## Screening crystals that contain magnesium by elastic constant C11

This section searches 13 crystals that contain magnesium for an elastic constant C11 of 213.89 GPa within 10.00 GPa. Each candidate is calculated in turn with MACE-MPA-0 in MACE. The table below collects the formation energy of every candidate from earlier calculations.

| candidate | formation energy (eV/atom) |
|---|---|
| Mg2HfSiO6 (R3) | −3.046 |
| MgCdGe2O6 (R3) | −1.923 |
| Lu2MgAl (Heusler) | −0.244 |
| MgCu2SiS4 (P-3m1) | −0.381 |
| MgHgSi2S6 (R3) | −0.522 |
| MgSc2PbO6 (P-6m2) | −2.496 |
| Mg4As2Se (P-6m2) | −0.623 |
| SrMgS2 (P4/mmm) | −1.604 |
| MgTiGeSnO6 (R3) | −2.244 |
| Ba2MgTeO6 (Fm-3m) | −2.423 |
| LiMg2InS4 (I-42m) | −1.189 |
| MgIn2SiO6 (P-6m2) | −2.065 |
| MgScPtSi (P6_3mc) | −0.763 |

Earlier results for crystals that contain magnesium show that those with a higher formation energy mostly have a lower elastic constant C11. This guides the choice of candidates.

1. We calculate Mg4As2Se first and obtain 64.57 GPa.
2. Since the result is too low, the next candidate has a lower formation energy. We choose MgTiGeSnO6 (−2.244 eV/atom) and obtain 221.50 GPa.

The result matches the target within the tolerance, which identifies this crystal as the one sought.